This brief records a search among 11 crystals of space group Amm2 that contain oxygen for a volume per atom of 14.69 Å³ (tolerance 0.20 Å³). Each candidate is calculated in turn with VASP at the PBEsol level. For all candidates, the mean atomic mass is available in advance, as follows.

```
candidate	mean atomic mass (u)
Sc3BiS2O4	47
Mg2CrSeO8	26
MgTa2O6	54
ScPb2BiO6	76
Ti2SO3	29
Zr3GeO8	40
K3TaNb2O9	42
Li8SiSnO8	18
HfTiAl4O10	31
KHf2AsO6	57
BaSrTi2O6	42
```

Among crystals of space group Amm2 that contain oxygen, a higher mean atomic mass has in earlier results mostly gone together with a larger volume per atom. The search makes use of this tendency.

Zr3GeO8 is calculated first. Its volume per atom is 10.91 Å³.

The last value being too low, ScPb2BiO6 follows, with a higher mean atomic mass of 76 u. It returns 14.56 Å³.

This crystal therefore meets the requirement, and the search concludes after two runs.